We search 11 crystals of space group P2/c for a bulk modulus of 130 GPa, within 4 GPa, running MACE-MPA-0 in MACE 0.3.16 for one candidate at a time. The table below lists the volume per atom for each candidate, taken from earlier calculations.

```
candidate  volume per atom (Å³)
DyTaO4                     12.6
YSc4GaN6                   11.8
TaGaO4                     11.0
ZrGeO4                     12.8
CoNiCu2                    11.4
YNbO4                      12.7
ZrHfSi4                    16.2
SrLaSi4                    22.0
SnPbP2                     26.8
ScNbO4                     12.1
LaNbO4                     14.1
```

For crystals of space group P2/c, earlier results show that the bulk modulus is mostly lower where the volume per atom is larger. We let this guide the search.

The calculation for ScNbO4, our first candidate, gives a bulk modulus of 156 GPa.

The last value is too high. A larger volume per atom points to LaNbO4, at 14.1 Å³, which gives 127 GPa.

This is the crystal we were looking for, so the search ends here.